Which of 12 films with (11-20) faces has a band gap of 1.47 eV, within 0.10 eV? The band gap is calculated with r2SCAN+D3(BJ) in the unnamed code, one candidate at a time. Below is the mean nearest-neighbour distance for each candidate, as found in earlier calculations.

| candidate | crystal structure | film | mean nearest-neighbour distance (Å) |
|---|---|---|---|
| ZnAlInO4(11-20) | R3m | 8.2 Å | 1.90 |
| Zn2BeTeSe2(11-20) | P3m1 | 4.0 Å | 2.29 |
| Al2SbP(11-20) | R3m | 6.2 Å | 2.42 |
| ScInCdO4(11-20) | R3m | 8.5 Å | 2.08 |
| Li5NCl2(11-20) | R-3m | 3.6 Å | 2.04 |
| MoSi2(11-20) | P6_222 | 6.1 Å | 2.50 |
| Y2ScAlO6(11-20) | P-6m2 | 7.1 Å | 1.96 |
| NbN(11-20) | NiAs type | 7.5 Å | 2.10 |
| Al2InAsN2(11-20) | P3m1 | 3.5 Å | 1.93 |
| ScInN2(11-20) | R-3m | 14.8 Å | 2.20 |
| Al3GaO6(11-20) | R-3 | 9.8 Å | 1.80 |
| KYS2(11-20) | R-3m | 6.1 Å | 2.77 |

In earlier results for films with (11-20) faces, mean nearest-neighbour distance and band gap mostly move in opposite directions. A candidate with a larger mean nearest-neighbour distance is therefore expected to have a smaller band gap.

The first candidate is MoSi2(11-20), with a band gap of 0.00 eV. The result falls short of the target, so a crystal with a smaller mean nearest-neighbour distance follows. ScInN2(11-20), with 2.20 Å, gives 0.82 eV. By a straight line through the two latest results, the target lies near a mean nearest-neighbour distance of 1.96 Å. Y2ScAlO6(11-20), at 1.96 Å, is nearest and gives 3.71 eV. A linear estimate from the last two results gives a mean nearest-neighbour distance of about 2.15 Å. The closest remaining candidate is NbN(11-20), with 2.10 Å. It gives 0.00 eV. A straight line through the last two results puts the target at a mean nearest-neighbour distance of about 2.04 Å. Li5NCl2(11-20) comes nearest among those left, at 2.04 Å, and gives 1.41 eV. This crystal meets the target of 1.47 eV, and the search ends after five runs.